Which of 10 crystals with the rock-salt structure comes to a maximum zone-centre phonon frequency without LO shift of 181.53 cm⁻¹, within 10.00 cm⁻¹, is found by calculating the candidates one after another with r2SCAN+D3(BJ)-ATM in the unnamed plane-wave code.

The starting point is the mean nearest-neighbour distance of each candidate, which earlier calculations have already supplied:

```
candidate	mean nearest-neighbour distance (Å)
KF	2.646
CaTe	3.171
NaCl	2.784
MgS	2.589
NaI	3.202
NaF	2.286
MgSe	2.722
NaH	2.376
MgO	2.096
TiN	2.111
```

In earlier results for crystals with the rock-salt structure, the mean nearest-neighbour distance and the maximum zone-centre phonon frequency without LO shift have mostly moved in opposite directions, so that a larger mean nearest-neighbour distance meant a lower maximum zone-centre phonon frequency without LO shift. The search follows this trend.

1. We start with CaTe. Its maximum zone-centre phonon frequency without LO shift is 163.64 cm⁻¹.
2. The result is below the target. Turning to a crystal with a smaller mean nearest-neighbour distance, we pick NaCl (2.784 Å) and get 182.54 cm⁻¹.

This is close enough to the target of 181.53 cm⁻¹, so this crystal is the one the search was looking for, found after two runs.